This experiment searches 9 crystals that contain germanium for a minimum direct gap of 1.21 eV, with a tolerance of 0.04 eV. The minimum direct gap of each candidate is obtained separately with MS2 in GPAW. The structures used here come from an earlier relaxation carried out with r2SCAN+rVV10.

Below is the known mean atomic mass of every candidate.

```
candidate          mean atomic mass (u)
ScGe2BiTe5 (P3m1)                   115
ZnGeSn2O4 (Pm)                       55
Ge2TeSe (Pmc2_1)                     88
ScGe2SbTe5 (P3m1)                   106
GeS (Pnma)                           52
InGe2SbTe5 (P3m1)                   113
GeH (P-3m1)                          37
Ge2BiSbTe5 (P3m1)                   124
GeSnSe4 (P-3m1)                      85
```

For crystals that contain germanium, previous results show that the minimum direct gap is mostly smaller where the mean atomic mass is higher. The next candidate is chosen with this in mind. Candidate 1: ZnGeSn2O4. Result: 1.92 eV. Since the value lies above the target, ScGe2SbTe5 is chosen for its higher mean atomic mass of 106 u. Its result is 0.46 eV. Linear estimate from the last two results: a mean atomic mass of about 80 u. The closest candidate left is GeSnSe4, at 85 u, which gives 0.66 eV. No crystal was found to meet the target of 1.21 eV. According to the rule governing the search and the values obtained so far, the required mean atomic mass lies between 55 u and 85 u, and none of the untried candidates lies within that span. Closest recorded value: 0.66 eV, for GeSnSe4.